Matching a target electron affinity within films with (11-20) faces

Goal: among 12 films with (11-20) faces, find one whose electron affinity is 3.82 eV, allowing 0.05 eV either way. We run PBE+D3(BJ) in CP2K for one candidate at a time. We relaxed the structures with PBEsol first and then ran the calculations on them.

The table below lists the band gap for each candidate, as found in earlier calculations.

```
candidate           crystal structure                    film  band gap (eV)
SiC(11-20)                   wurtzite         6.2 Å, H-capped            3.5
ZnSiP2(11-20)                    P3m1                   3.7 Å            1.6
Al2In3Sb4As(11-20)                R3m                   8.9 Å            0.8
Zn3TeSeS(11-20)                  P3m1                   8.1 Å            2.0
GaIn2As3(11-20)                  P3m1                   4.2 Å            1.6
In2SbAs(11-20)                   P3m1                   8.9 Å            1.0
LaZnAgAs2(11-20)                 P3m1                   8.6 Å            0.7
GaIn2N3(11-20)                   P3m1                   3.4 Å            1.4
Al2Ga2SbAs3(11-20)                R3m                  10.2 Å            0.5
GaCuO2(11-20)                P6_3/mmc                   5.9 Å            0.7
Mg2Zn2TeSe3(11-20)                  –  8 Å, Te at the surface            2.4
CdZnS2(11-20)                     R3m                   5.9 Å            2.1
```

The choice is guided by a trend seen in earlier results for films with (11-20) faces: the ones with a larger band gap mostly have a smaller electron affinity. We start with GaIn2N3(11-20), which gives 4.13 eV. That is too high. The next candidate, ZnSiP2(11-20), has a larger band gap (1.6 eV) and gives 4.24 eV. For ZnSiP2(11-20), the value went the wrong way despite the rule of thumb. Clearly the band gap does not tell the whole story, but we keep going. To bring the value down, we choose a crystal with a larger band gap, namely CdZnS2(11-20) (2.1 eV). The result is 3.83 eV. The result falls inside the tolerance, so this crystal is the one we were after.